**Search among crystals of space group P4/mmm that contain chlorine for a specified band gap**

The aim of this search is to identify, among 13 crystals of space group P4/mmm that contain chlorine, one whose band gap equals 3.38 eV to within 0.10 eV. Each candidate was calculated individually with VASP 6.6.1 at the HSE06 level. All calculations used structures that had been relaxed beforehand with PBEsol.

The mean atomic mass of each candidate is already known and is listed below.

| candidate | mean atomic mass (u) |
|---|---|
| NaAgCl2 | 50.44 |
| CsSnIBrCl | 98.77 |
| K2ClF | 33.16 |
| Cs2YAgCl6 | 67.53 |
| LiCuCl2 | 35.35 |
| CsCuICl | 89.70 |
| Ag2ClF | 67.55 |
| Cs2TlAgCl6 | 79.08 |
| Cs2PdCl4 | 73.43 |
| Cs2AgBiCl6 | 79.54 |
| Cs2SnPbCl6 | 80.44 |
| BaSrSbCl | 95.54 |
| SrCaPCl | 48.53 |

For crystals of space group P4/mmm that contain chlorine, earlier calculations indicate that the band gap is mostly smaller where the mean atomic mass is higher. This relation informed the order in which candidates were examined.

The first candidate is Cs2YAgCl6, for which the band gap comes out at 1.65 eV. This is too low, so a crystal with a lower mean atomic mass was chosen next: SrCaPCl, with a mean atomic mass of 48.53 u. It gives 0.78 eV. The calculation for SrCaPCl runs counter to the rule of thumb, indicating that factors other than the mean atomic mass also play a role. Since the result is too low, a candidate with a lower mean atomic mass was selected, namely K2ClF (33.16 u), which gives 6.96 eV. From the last two results, a linear estimate gives a mean atomic mass of approximately 42.06 u. Among the candidates not yet calculated, LiCuCl2 (35.35 u) is nearest, and its value is 3.44 eV. Its value matches the target of 3.38 eV within the tolerance, so this is the crystal being looked for.